## Finding the biaxial strain in the (0001) plane at which CdS (wurtzite) reaches a target volume per atom

The volume per atom of CdS (wurtzite) is to be brought to 26.29 Å³, within 0.03 Å³, by choosing the biaxial strain in the (0001) plane. The calculations use SevenNet with SevenNet-0. Calculations can be done at -0.8, 0, +0.8 and +1.6 % and at no other setting.

The first value, obtained at −0.8 %, is 26.04 Å³. It is known that stretching a crystal usually gives it more volume. With the current value too low, the search continues at 0 %, which yields 26.27 Å³. This meets the target. The setting 0 % gives 26.27 Å³, reached in two runs.